At which biaxial strain in the (110) plane does the mean nearest-neighbour distance of FeNiB2 (I-4m2) reach 1.8973 Å, within 0.0030 Å? We answer this with PBEsol calculations in VASP 6.6.1. We can run the calculation at -4.5, -3, -1.5 and 0 %, but not at any other setting.

The search begins at 0 %, which gives 1.9391 Å.

The value so far is too high. Since stretching a crystal usually moves its atoms apart, the next run moves to -1.5 %. It gives 1.9172 Å.

The straight line through the last two results meets the target at roughly -2.9 %. Running at the nearest setting, -3 %, gives 1.8961 Å.

With this, the target is met and the search is complete.